## Finding the pressure that gives GeBiSbTe4 (R-3m) a target mean nearest-neighbour distance

This page tracks a search for the pressure that brings the mean nearest-neighbour distance of GeBiSbTe4 (R-3m) to 2.93 Å within 0.01 Å, with each run done in CP2K 2026.2 at the LDA level. Because runs can only be done at 0, 2, 4 and 8 GPa, the question has to be settled at one of these settings.

The first run, at 2 GPa, gives 2.96 Å.

Our current value is too high. Physics points the way here: pressure usually brings the atoms closer together. Following that, we moved to 8 GPa and obtained 2.90 Å.

The linear estimate from the last two runs is about 5.0 GPa. The closest setting we can use is 4 GPa, which yields 2.94 Å.

With that, the result sits within the tolerance of the target, and the search closes after three runs.

The table below lists every run described above, in the order they were carried out.

\begin{tabular}{lr}
\hline
pressure (GPa) & mean nearest-neighbour distance (Å) \\
\hline
2 & 2.96 \\
8 & 2.90 \\
4 & 2.94 \\
\hline
\end{tabular}